## Finding a crystal with a chosen minimum direct gap among crystals that contain barium

I look for a minimum direct gap of 1.9 eV, within 0.1 eV, among 12 crystals that contain barium. Each candidate is calculated separately with HSE06 in VASP. The geometries come from an earlier PBE relaxation. The mean atomic mass is known in advance for all candidates:

| candidate | mean atomic mass (u) |
|---|---|
| Ba2ScTaS6 (R-3) | 69.29 |
| Ba2SrTi3O9 (P4mm) | 43.32 |
| Ba2TiO4 (I4/mmm) | 55.22 |
| BaMgTeS (R3m) | 80.32 |
| BaSr2AsP (P4mm) | 83.69 |
| Ba2HfPbO6 (P4/mmm) | 75.63 |
| BaZrAl2Se6 (I-42m) | 75.63 |
| BaNaTiBiO6 (F-43m) | 51.32 |
| BaTiO3 (C222_1) | 46.64 |
| BaYbPI (R3m) | 117.06 |
| Ba2YCu5S6 (C2/m) | 62.40 |
| BaCaTi2O6 (P4/mmm) | 36.91 |

For crystals that contain barium, I know from earlier results that the minimum direct gap is mostly smaller when the mean atomic mass is higher. I pick candidates accordingly.

I start with BaTiO3. Its minimum direct gap comes out at 3.6 eV. Too high. Moving to a higher mean atomic mass, the next choice is BaSr2AsP (83.69 u), which yields 1.9 eV. That matches 1.9 eV, so the search ends here.